Which of 15 crystals that contain phosphorus has a refractive index of 1.84, within 0.05? I calculate the refractive index one candidate at a time with PBEsol in VASP 6.6.1.

Earlier calculations supply the following minimum direct gaps for the candidates.

```
candidate     structure  minimum direct gap (eV)
Al3As2P           I-4m2                    1.707
Y2AsPO8           I-4m2                    4.217
Al3InP4           P-43m                    1.638
YPS4                I-4                    2.095
NaLi5P2            P3m1                    1.631
CsPTeH2O3            Cm                    2.671
AlGa2InP4          Amm2                    1.314
Ag5PS4Cl2          Amm2                    1.611
LiMgP      half-Heusler                    2.435
AlGa3P4            Pmm2                    1.488
AlGa2AsP2         I-4m2                    1.348
CsTlP2S6           Imm2                    1.622
Ca3PCl3           Pm-3m                    1.657
P3N5               Imm2                    3.175
Al2GaP3            P3m1                    2.025
```

Among crystals that contain phosphorus, a larger minimum direct gap has mostly gone with a lower refractive index in earlier results. This guides which candidate I try next. First, LiMgP: 2.65. Above the target, so the next candidate should have a larger minimum direct gap. Y2AsPO8, at 4.217 eV, gives 1.87. It matches the target of 1.84, and I stop after two runs.